# Picking out a crystal of wanted minimum direct gap from crystals of three elements

Which of 10 crystals of three elements has a minimum direct gap of 0.830 eV, within 0.100 eV? We calculate the minimum direct gap one candidate at a time with LDA in Quantum ESPRESSO 7.5. The structures had been relaxed beforehand with PBEsol.

Below, every candidate appears with its known mean atomic mass.

\begin{tabular}{lrr}
\hline
candidate & structure & mean atomic mass (u) \\
\hline
Y2In3N5 & I4/mmm & 59.2 \\
MgZnO2 & I-42d & 30.4 \\
LaScO3 & R32 & 46.4 \\
Mg4H7F & Amm2 & 10.3 \\
NbNO & P2\_1/c & 41.0 \\
NaSrAs & P-62m & 61.8 \\
MgSe2O5 & C2/c & 32.8 \\
Si2GeO6 & C222 & 25.0 \\
ZnBe3Te4 & R3m & 75.4 \\
CsPbF3 & cubic perovskite & 79.4 \\
\hline
\end{tabular}

For crystals of three elements, earlier results mostly pair a higher mean atomic mass with a smaller minimum direct gap. Candidates are picked with this in mind.

1. First up is Mg4H7F: 4.428 eV.
2. With the result too high, we turn to NaSrAs, which has a higher mean atomic mass (61.8 u). Result: 0.777 eV.

The search is therefore over: this crystal meets 0.830 eV.